We ask at which biaxial strain in the (0001) plane the density of Li2TaNbO6 (R-3) reaches 6.15 g/cm³, within 0.02 g/cm³. PBEsol calculations in VASP 6.6.1 answer this. Calculations are available only at -2, -1, 0, +1 and +2 %.

A first run at +2 % yields 5.87 g/cm³. The value so far is too low. Since stretching a crystal usually lowers its density, the next run uses +1 %. It gives 5.95 g/cm³. This moves toward the target but falls short. At −1 %, further on, the result is 6.10 g/cm³. Drawing a straight line through the last two results points to about −1.7 %. At the nearest setting, −2 %, the result is 6.18 g/cm³. Results for −2 % and −1 % enclose the target of 6.15 g/cm³. These settings are neighbours, and both miss the tolerance. The best result is 6.18 g/cm³, for −2 %. Interpolating linearly gives an estimate of about −1.6 %.